The aim is to find, among 16 crystals that contain indium, one whose density is 6.1 g/cm³ within 0.1 g/cm³. Candidates are done one at a time, with rev-vdW-DF2 in VASP 6.6.1. For all candidates the mean atomic mass is known in advance.

```
candidate              mean atomic mass (u)
InSb3Te6 (Pm)                           125
ZrGaIn7Se7 (P3m1)                        95
In2S3 (R-3m)                             65
AlInTeSe (P3m1)                          87
Ga3InSe3S (P3m1)                         74
In8Se7S (Pm)                             94
ScInSbI (P-6m2)                         102
LiIn2Sn (Heusler)                        89
InNiSb (half-Heusler)                    98
GaInTe2 (I4/mcm)                        110
GaInSeS (R3m)                            74
InAs (zinc blende)                       95
In2SeS (Pm)                              85
GaInS2 (Cm)                              62
In2AsBr (P-6m2)                          96
InCuO (Pma2)                             65
```

In crystals that contain indium, mean atomic mass and density mostly rise together, according to earlier results. So a higher mean atomic mass points to a higher density. This guides the choice.

The search starts with ZrGaIn7Se7. The result is 5.5 g/cm³.

The result is below the target, so a crystal with a higher mean atomic mass comes next. This is ScInSbI, with 102 u. Its result is 5.4 g/cm³.

The result for ScInSbI moved away from the target, against the rule of thumb. So the mean atomic mass is not all that counts. The search goes on. Since the result is below the target, we turn to a crystal with a higher mean atomic mass, namely GaInTe2 (110 u). It gives 6.1 g/cm³.

This crystal matches the target. The search ends after three runs.